We're looking among 11 films that contain oxygen for one with a band gap of 0.72 eV, give or take 0.10 eV. Each candidate is calculated with PBEsol in VASP 6.6.1, one after the other. The table below lists the mean nearest-neighbour distance for every candidate, taken from earlier calculations.

```
candidate,crystal structure,film,mean nearest-neighbour distance (Å)
HfSnO4(010),Cmmm,10.2 Å,2.02
CeBiS2O(100),P4/nmm,8.0 Å,2.46
TiTaO4(010),Cmmm,10.1 Å,1.95
TiSiO4(001),P2_1,4.8 Å,1.65
MgSiO3(100),Pnma,4.9 Å,1.77
NaLiTi2O4(010),C2/m,4.4 Å,1.98
Gd2BiO2(101),I4/mmm,3.7 Å,2.36
InCu3O2(100),P2,4.5 Å,1.88
MgTiO3(0001),R-3,4.6 Å,1.90
BaSrCuO3(010),Imm2,8.1 Å,2.11
SiGeN2O(010),Cm,4.5 Å,1.68
```

The choice is guided by earlier results for films that contain oxygen, in which a larger mean nearest-neighbour distance mostly came with a smaller band gap.

For the first run we take HfSnO4(010) and get 1.33 eV.

Since that's too high, we look for a larger mean nearest-neighbour distance. For BaSrCuO3(010) the mean nearest-neighbour distance is 2.11 Å, and the result is 0.66 eV.

That is within the tolerance, so this crystal is the one we were looking for, found after two runs.